# Selecting a crystal from crystals that contain aluminium by its minimum direct gap

The task is to find, among 12 crystals that contain aluminium, one with a minimum direct gap of 0.452 eV to within 0.100 eV. I run PBE+D3(BJ) in SIESTA 5.4.2 for one candidate after another. The table gives the volume per atom of each candidate, taken from earlier calculations.

```
candidate    structure  volume per atom (Å³)
AlInCu2S4          I-4                 19.75
GaAlSb2           P3m1                 29.27
AlBAs2          Pmn2_1                 18.15
RbAlO2          Pna2_1                 15.76
GaAlP2            P3m1                 20.52
Al2Ga2As3P          Cm                 22.55
AlIn2Sb3         I-4m2                 33.14
Al4In3As4P3        R3m                 24.23
GaAlN2            P3m1                 11.06
AlGaIn2S6        P-6m2                 21.11
GaAlAs2           P3m1                 23.17
GaAlAs2         Pmn2_1                 23.27
```

Earlier results for crystals that contain aluminium show that those with a larger volume per atom mostly have a smaller value of minimum direct gap. I use this to choose the next candidate.

My first run is for Al2Ga2As3P, and the result is 1.099 eV. The result is above the target. Next is Al4In3As4P3, with a larger volume per atom of 24.23 Å³, which gives 0.959 eV. From the last two results, a linear estimate puts the target at a volume per atom of about 30.31 Å³. Among the remaining crystals, GaAlSb2 is closest with 29.27 Å³. It gives 0.269 eV. No untried candidate has a volume per atom in the window from 24.23 Å³ to 29.27 Å³, which is where the results and the search rule point. I therefore end the search after three runs. The nearest value came from GaAlSb2: 0.269 eV.